At which biaxial strain in the (001) plane does the minimum direct gap of FeOF (Pmn2_1) reach 0.941 eV, within 0.009 eV? I answered this with LDA calculations in CP2K 2026.2. All structures come from an earlier relaxation with r2SCAN. I have -3.6, -2.4, -1.2 and 0 % to choose from when setting up runs, and nothing in between.

First run: -2.4 %, result 0.880 eV. The value is below the target. To see which direction raises it, I ran -3.6 % next and got 0.818 eV. A straight line through the last two runs reaches the target at about -1.2 %. The nearest setting available is -1.2 %, which gives 0.943 eV. This lies within the tolerance, which ends the search after three runs.